The task is to find which of 13 crystals that contain tin has an effective hole mass of 2.70 mₑ, within 0.10 mₑ. We shall calculate the effective hole mass with LAK in VASP, taking one candidate after another. Before these calculations, the crystal structures were relaxed with a different method, PBE. The table below lists the band gap of each candidate, taken from earlier calculations.

| candidate | structure | band gap (eV) |
|---|---|---|
| AlGaSnO5 | P2/m | 2.941 |
| SiGe2SnO8 | C2 | 3.486 |
| Sn2Sb2O7 | Fd-3m | 2.579 |
| ZrHf2SnO8 | Pm | 3.404 |
| GeSnN2 | P2_1/c | 1.534 |
| Ca3Ti2SnO9 | Amm2 | 3.012 |
| Si3Sn2C5 | P3m1 | 1.675 |
| TiSnPb2O6 | R3m | 3.139 |
| Cs2SnPbBr3Cl3 | Pm | 1.917 |
| Si6GeSnC8 | Cm | 1.556 |
| Si5SnC6 | P3m1 | 1.510 |
| HfSi2SnO8 | I-4m2 | 3.636 |
| CsKSn2I6 | P4/mmm | 0.672 |

For crystals that contain tin, earlier results suggest that the effective hole mass is mostly larger where the band gap is larger. This is our guide in choosing the next candidate.

We begin with CsKSn2I6, which gives an effective hole mass of 0.06 mₑ.

The result is below the target, so the next candidate should have a larger band gap. We choose Sn2Sb2O7, with 2.579 eV, and get 2.68 mₑ.

That falls within the tolerance, so the search among the crystals is complete.